Goal: a formation energy of -0.4745 eV/atom, within 0.0200 eV/atom, among 11 crystals that contain tungsten. One candidate per run, calculated with PET-OMat-S in UPET. The following mean nearest-neighbour distances come from earlier calculations on the candidates.

| candidate | structure | mean nearest-neighbour distance (Å) |
|---|---|---|
| TiW5N6 | P-31m | 2.19 |
| HfWSi4 | Amm2 | 2.57 |
| ScWC2 | P6_3/mmc | 2.21 |
| CrWB8 | C2/m | 1.84 |
| Al3W | I4/mmm | 2.71 |
| HfWMo2N4 | P2/m | 2.20 |
| TiTa2WC2N2 | P3m1 | 2.20 |
| NbCrWSi6 | I4mm | 2.55 |
| Ti3VWC5 | R3m | 2.14 |
| Ta2WCN2 | Pm | 2.09 |
| TiTaW2 | P4/mmm | 2.78 |

Earlier results for crystals that contain tungsten indicate that those with a larger mean nearest-neighbour distance mostly have a higher formation energy, and the search uses this.

Run 1: NbCrWSi6, giving -0.3591 eV/atom. Since the value is too high, the next candidate is HfWMo2N4, whose mean nearest-neighbour distance is smaller (2.20 Å). Result: -0.6727 eV/atom. To raise the result, ScWC2 is tried, with a larger mean nearest-neighbour distance of 2.21 Å. It gives -0.4684 eV/atom. This is the crystal being looked for. The search ends after three runs.